At what strain along [1-100] under uniaxial stress does NiIr11 (P-6m2) have a volume per atom of 14.473 Å³, within 0.010 Å³? PBE runs in the unnamed code are used to find out. Runs are possible only at -1.2, 0, +1.2 and +2.4 %.

At 0 %, the first result is 14.302 Å³. Because stretching a crystal usually gives it more volume, a value that is too low calls for a move toward +1.2 %. There the result is 14.386 Å³. A straight line through the last two runs reaches the target near +2.4 %. The nearest available setting is +2.4 %, which gives 14.467 Å³. Close enough to 14.473 Å³. The search stops after three runs.

Below, each run from the text above appears in sequence.

\begin{tabular}{lr}
\hline
strain (\%) & volume per atom (Å³) \\
\hline
0 & 14.302 \\
1.2 & 14.386 \\
2.4 & 14.467 \\
\hline
\end{tabular}